We are looking for a crystal among 8 crystals with the wurtzite structure with a transverse speed of sound of 5.56 km/s, give or take 0.09 km/s. Each candidate is calculated in turn with SevenNet-0+D3(BJ) in SevenNet. We already have the mean atomic mass for each candidate, so we list it here:

| candidate | mean atomic mass (u) |
|---|---|
| AlN | 20.49 |
| ZnSe | 72.18 |
| InN | 64.41 |
| ZnO | 40.69 |
| GaN | 41.87 |
| CdTe | 120.00 |
| CdS | 72.23 |
| CdSe | 95.69 |

Earlier results for crystals with the wurtzite structure show that those with a higher mean atomic mass mostly have a lower transverse speed of sound. We use that to pick the next candidate. We start with ZnO, which gives 2.57 km/s. To bring the value up, we choose a crystal with a lower mean atomic mass, namely AlN (20.49 u). The result is 5.57 km/s. This crystal meets the target of 5.56 km/s within the tolerance, and the search ends.